Finding the biaxial strain in the (0001) plane that gives HfMoCN (P3m1) the density we want

For HfMoCN (P3m1), we look for the biaxial strain in the (0001) plane that brings the density to 11.51 g/cm³, within 0.03 g/cm³. Each run uses PET-OMat-S in UPET 0.3.1. The settings we can actually compute are -3, -2, -1 and 0 %, and that is the full list.

Our first try is at 0 %, and it comes out at 11.12 g/cm³. Right now we are too low. Here the physics helps: stretching a crystal usually lowers its density. That points us to −1 %, which gives 11.31 g/cm³. If we draw a straight line through the last two points, it reaches the target near −2.1 %. We run the closest available setting, −2 %, and get 11.49 g/cm³. This one lands close enough to 11.51 g/cm³, inside the tolerance, and the search ends.

The table below lists every run from above, in the order we ran them.

```
strain (%)  density (g/cm³)
0                     11.12
−1                    11.31
−2                    11.49
```